The question is at which biaxial strain in the (010) plane the volume per atom of SiSn3O8 (Pmmm) reaches 11.68 Å³, within 0.04 Å³. Calculations with PET-OMat-S in UPET answer it. Values can be obtained at -2, -1, 0, +1 and +2 %, but not in between.

A first run is made at 0 %. The result is 11.50 Å³. The result so far is too low. Since stretching a crystal usually gives it more volume, the next setting is +1 %. It gives 11.68 Å³. This is within the tolerance. The search ends here.